### Which biaxial strain in the (001) plane gives Mg2ZnCdO4 (Amm2) the wanted strain normal to the plane

The question is at which biaxial strain in the (001) plane the strain normal to the plane of Mg2ZnCdO4 (Amm2) reaches -2.5 %, within 0.2 %. I answered it with PBEsol calculations in VASP. Only -2.4, -1.2, +1.2 and +2.4 % are available as settings for the runs.

Starting at -1.2 %, the result is 1.2 %.

So far the value is too high. The next setting follows from the fact that a crystal that is stretched in a plane usually gets thinner across it, which points to +2.4 %. Its result is -2.4 %. That is within the tolerance, so the search stops here.